# Finding the biaxial strain in the (001) plane that gives Zn2AsBr (P2) a chosen in-plane stress

The question here is which biaxial strain in the (001) plane brings the in-plane stress of Zn2AsBr (P2) to 0.76 GPa, with a tolerance of 0.10 GPa. The runs were done with PET-MAD-S 1.6+D3(BJ) in UPET. We can run the calculations at -1.6, -0.8, +0.8 and +1.6 %, and at no other settings.

Our first run is at −0.8 %. It yields −0.61 GPa. Our value is too low. It is known that more stretching needs more tensile stress. Following that, we try +1.6 % and obtain 1.06 GPa. A straight line through the last two runs reaches the target at about +1.17 %. The nearest available setting is +0.8 %, which gives 0.56 GPa. No setting meets the target of 0.76 GPa. The neighbouring settings +0.8 % and +1.6 % give results on either side of it, but neither falls within the tolerance. The closer one is +0.8 %, with 0.56 GPa. A straight line between the two results reaches the target at about +1.12 %.